**Strain along [001] under uniaxial stress needed for a target volume per atom in Pt6WMo2 (C2/m)**

Pt6WMo2 (C2/m): vary strain along [001] under uniaxial stress until the volume per atom is 14.730 Å³ (tolerance 0.008 Å³). Calculated with PBEsol using VASP 6.6.1. Runs are available only at -2.4, -1.6, -0.8 and 0 %.

First run at 0 % gives 14.899 Å³. Value so far is too high. Since stretching a crystal usually gives it more volume, the next setting is -1.6 %, which gives 14.784 Å³.

From a linear fit to the last two runs, target near -2.35 %. Closest setting -2.4 % gives 14.730 Å³. That meets the tolerance. No further runs needed.